## Search over thickness of a film with (11-20) faces for a prescribed electron affinity of In4As2PN (R3m)

At which thickness of a film with (11-20) faces does the electron affinity of In4As2PN (R3m) come to 3.687 eV within 0.040 eV? This was determined from a series of r2SCAN calculations performed with the unnamed code. The atomic positions and cell parameters used were those obtained from a previous PBEsol relaxation. Runs are available at 4.1, 6.1, 8.1 and 10.2 Å and at no other settings.

The first run, at 10.2 Å, gives 4.586 eV. Since the first run was made at an extreme setting and the value obtained was too high, the remaining settings all lie on one side. Of these, 6.1 Å is the next, and it gives 4.401 eV.

This moves towards the target but does not reach it. Continuing in the same direction to 4.1 Å yields 3.690 eV. As this falls within the tolerance, the search stops, having taken three runs in total.